We look for a crystal with a band gap of 3.88 eV, within 0.20 eV, among 13 crystals that contain tin, calculating one candidate after another with SCAN in GPAW 26.7.0. The structures used here come from an earlier relaxation with r2SCAN, a different method from the one used for the values. Each candidate comes with a known mean atomic mass, listed here:

| candidate | mean atomic mass (u) |
|---|---|
| SnC (WC type) | 65 |
| Cs2SnF6 (Fm-3m) | 55 |
| SiSn3O8 (Immm) | 43 |
| V2SnC (P6_3/mmc) | 58 |
| ZnSnS2 (P-4m2) | 62 |
| HfSiGeSnO8 (Cmmm) | 44 |
| KScSn2O6 (Amm2) | 42 |
| KSn2Br5 (I4/mcm) | 85 |
| SiGe4Sn (P2_1) | 73 |
| YNbV5Sn6 (Cmm2) | 88 |
| TaSiSnC (Pmm2) | 85 |
| Cu2Sn (cubic Laves) | 82 |
| Si3SnO8 (P3m1) | 28 |

Looking at earlier results for crystals that contain tin, a higher mean atomic mass generally comes with a smaller band gap. This trend, limited to crystals that contain tin, shapes the search.

The search opens with KSn2Br5, and the result is 2.54 eV. Since the value is below the target, a crystal with a lower mean atomic mass comes next. SiGe4Sn, whose mean atomic mass is 73 u, yields 0.15 eV. The result for SiGe4Sn is further from the target than before, against the rule of thumb, which means the mean atomic mass does not tell the whole story. The search goes on regardless. Since the value is below the target, a crystal with a lower mean atomic mass comes next. KScSn2O6, whose mean atomic mass is 42 u, yields 2.01 eV. Too low, so we turn to a lower mean atomic mass, choosing Si3SnO8 (28 u), which gives 3.88 eV. With that result, the search has found its crystal, after four runs.